## On the thickness of a film with (100) faces required for a given ionisation energy of Al4GaAs5 (I-4)

The aim is to find the thickness of a film with (100) faces at which the ionisation energy of Al4GaAs5 (I-4) equals 4.914 eV, within a tolerance of 0.010 eV. The calculations use PBE+D3 in VASP. These calculations start from structures that had already been relaxed with PBEsol. The set of settings at which calculations were possible is limited to 4.5, 9, 13.5 and 18 Å.

At 4.5 Å, the initial run yields 4.625 eV. A value that is too low at an extreme setting leaves only one direction open. Accordingly, 13.5 Å was examined next, and it gave 4.916 eV. The target is thus reached within the tolerance, and the search ends here.